Task: find the strain along [1-100] under uniaxial stress at which AlGaInSb3 (P3m1) has a volume per atom of 30.776 Å³, give or take 0.030 Å³. Each run uses PET-MAD-S 1.6+D3(BJ) in UPET 0.3.1. Calculations can be run at -2, -1, 0, +1 and +2 %, and at no other setting.

The first run is at +2 %. It gives 30.861 Å³. The current value is too high. It is known that stretching a crystal usually gives it more volume. This points towards +1 %, which gives 30.716 Å³. We stop here with no setting found. Between the neighbours +1 % and +2 %, the results straddle 30.776 Å³. Neither is within the tolerance. +1 % is nearest, giving 30.716 Å³. A straight line through both results hits the target at around +1.4 %.